TlPbI3 (cubic perovskite): setting the lattice parameter a by pressure

The goal is the pressure at which TlPbI3 (cubic perovskite) has a lattice parameter a of 6.11 Å, to within 0.02 Å. Runs use rVV10 in VASP. Runs are only possible at the settings 0, 2, 4 and 6 GPa.

The first run, at 4 GPa, gives 5.98 Å.
The current result is too low, and pressure usually shortens the lattice parameters. The search therefore moves to 0 GPa and obtains 6.29 Å.
A linear estimate from the last two points puts the target near 2.3 GPa. We run at 2 GPa, the closest setting, and get 6.11 Å.
This meets the target of 6.11 Å within tolerance, and the search ends after three runs in total.